# Choosing the biaxial strain in the (001) plane that gives Be2Cd3Se4S (I-4m2) a wanted volume per atom

This search concerns Be2Cd3Se4S (I-4m2) and its volume per atom. The target is 22.850 Å³, with a tolerance of 0.070 Å³. The setting to vary is the biaxial strain in the (001) plane, and the runs use r2SCAN in VASP. Calculations are available only at -3, -1.5, 0, +1.5 and +3 %.

The first run is at 0 %. It gives 23.047 Å³.

The current value is too high. From physics, stretching a crystal usually gives it more volume. The search therefore moves to -3 %. This run gives 22.368 Å³.

A straight line through the last two runs reaches the target at about -0.9 %. The nearest available setting is -1.5 %. It gives 22.718 Å³.

The settings -1.5 % and 0 % are neighbours. The target of 22.850 Å³ lies between their results. Neither result is within the tolerance. The closer one comes from -1.5 %, with 22.718 Å³. A straight line between the two results reaches the target at about -0.9 %.